The question is at which strain along [0001] under uniaxial stress the band gap of InAlN2 (P3m1) reaches 1.47 eV, within 0.03 eV, and G0W0@PBE calculations in VASP are used to find it. These calculations start from structures that had already been relaxed with PBEsol. The choice is restricted to -3, -1.5, 0, +1.5 and +3 %, since those are the only settings at which runs can be made.

At 0 %, the first result is 1.38 eV. The value is below the target. With only one run there is no way to know which direction helps, so a second calculation at +3 % follows and yields 1.03 eV.

The direction was wrong, so the search turns around to -1.5 %, where the result is 1.52 eV. Since -1.5 % and 0 % are neighbours and their results fall on either side of 1.47 eV, there is no setting left between them to try. Neither is within the tolerance, so the best we can report is -1.5 % with 1.52 eV, along with a linear estimate of about -1.0 % for where the target would be reached.

Here is the full list of runs, in the same order as I went through them above.

```
strain (%)  band gap (eV)
0                    1.38
3                    1.03
-1.5                 1.52
```